Determination of the biaxial strain in the (001) plane at which MgSn5O6 (P4mm) attains a prescribed in-plane stress

The question addressed here is which biaxial strain in the (001) plane yields an in-plane stress of -2.484 GPa for MgSn5O6 (P4mm), within 0.300 GPa. It is answered by MACE-MPA-0+D3(BJ) calculations in MACE 0.3.16. Runs can be carried out at -2, -1, +1 and +2 % and at no other settings.

Starting at -1 %, the calculation yields -1.525 GPa.

The last value was found to be too high. This points to the side of -2 %, because more stretching needs more tensile stress, and a value of -3.150 GPa was obtained with that setting. Between the neighbouring settings -2 % and -1 %, the calculated values enclose the target of -2.484 GPa, yet neither is close enough to it. Of the two, -2 % is closer, giving -3.150 GPa. The target is estimated by linear interpolation to be reached near -1.6 %.